Worked example: the biaxial strain in the (0001) plane at which Mn3Fe3Sn2 (P-6m2) reaches a given mean nearest-neighbour distance

For Mn3Fe3Sn2 (P-6m2) we seek the biaxial strain in the (0001) plane that brings its mean nearest-neighbour distance to 2.490 Å, allowing a tolerance of 0.001 Å. The calculations are run with PBEsol in VASP. Only the settings -0.5, 0, +0.5 and +1 % can be computed. Intermediate values are not available.

Starting at +0.5 %, the result is 2.499 Å. As the current value is too high and stretching a crystal usually moves its atoms apart, the search moves to 0 %. This gives 2.494 Å. A linear estimate from the last two runs puts the target at roughly −0.40 %. The nearest setting we can use is −0.5 %, and there the result is 2.488 Å. The target of 2.490 Å lies between the results for −0.5 % and 0 %, which are neighbouring settings, but neither result is within the tolerance. The closer of the two is −0.5 %, with 2.488 Å. A straight line between the two results reaches the target at about −0.33 %.